The lattice parameter a of GaIn2Se2S (Cm) should come to 19.7654 Å, within 0.0300 Å. The share of In replaced by Al that achieves this is sought with PET-OMat-S+D3(BJ) in UPET. At 0, 25, 50, 75 and 100 % a run is possible, and at no other setting.

Starting at 25 % yields 19.6894 Å. That is too low. One run cannot show which way to go, so a second one follows at 0 %. It gives 19.7771 Å. This lies within the tolerance. Done in two runs. By interpolation between runs, about 3.3 % would give exactly 19.7654 Å.